For Cu3TeS3Cl (R3m), we look for the biaxial strain in the (0001) plane at which the volume per atom comes to 19.67 Å³, allowing 0.04 Å³ either way. We use PET-OMAD-S in UPET 0.3.1 for each calculation. One practical point before we go on: calculations can be done only at 0, +1, +2 and +3 %.

The calculation at 0 % comes first and gives 19.41 Å³. So far the value is too low. Here some physics helps: stretching a crystal usually gives it more volume. Following that, we try +1 % and get 19.64 Å³. We have hit the target of 19.67 Å³ closely enough, so no more runs are needed. In total the search took two runs.